Finding the right pressure for a chosen mean nearest-neighbour distance in MgSnO2 (P4mm)

The aim is to find the pressure that gives MgSnO2 (P4mm) a mean nearest-neighbour distance of 2.055 Å, within 0.001 Å. This is worked out with a series of calculations using PBE+D3(BJ) in ABINIT. Runs are possible at 0, 2, 4, 6 and 8 GPa, and at no other settings.

A first calculation at 0 GPa yields 2.058 Å.
With the current value too high, we can use a simple physical fact. Pressure usually brings the atoms closer together. Following this, the search moves to 4 GPa and obtains 2.045 Å.
The target lies between the results at 0 GPa and 4 GPa, so the next run is at 2 GPa, in between. It gives 2.051 Å.
No setting hits the target. The target of 2.055 Å lies between the results for 0 GPa and 2 GPa, two neighbouring settings, yet neither comes within the tolerance. The closest is 0 GPa, at 2.058 Å. A straight line between the two results would reach the target at about 0.9 GPa.